This search concerned the strain along [111] under uniaxial stress needed for InSb (zinc blende) to reach a transverse strain of 0.259 %, within 0.020 %. The transverse strain was calculated with r2SCAN+rVV10, using VASP 6.6.1. Runs were possible at -1, -0.5, +0.5 and +1 % and at no intermediate or further settings.

A first run was made at +0.5 % and gave -0.111 %. Because a crystal that is stretched in one direction usually shrinks across it, and the value obtained so far was too low, the appropriate next setting was -1 %. It gave 0.254 %. Since this fell within the tolerance, the search stopped after two runs.